# Determination of the strain along [1-100] under uniaxial stress that yields a prescribed density in MnAlNi (P6_3/mmc)

At which strain along [1-100] under uniaxial stress does the density of MnAlNi (P6_3/mmc) come to 6.113 g/cm³, within 0.004 g/cm³? This is determined below with PBE in VASP. The settings considered here are restricted to -1, 0, +1 and +2 %.

At 0 %, a value of 6.144 g/cm³ is obtained. It is known that stretching a crystal usually lowers its density. With the current value too high, the calculation was therefore repeated at +2 %, which yielded 6.086 g/cm³.

A straight line through the last two runs reaches the target at about +1.1 %. The nearest available setting, +1 %, gives 6.115 g/cm³. This lies within the tolerance, and the search was concluded after three runs.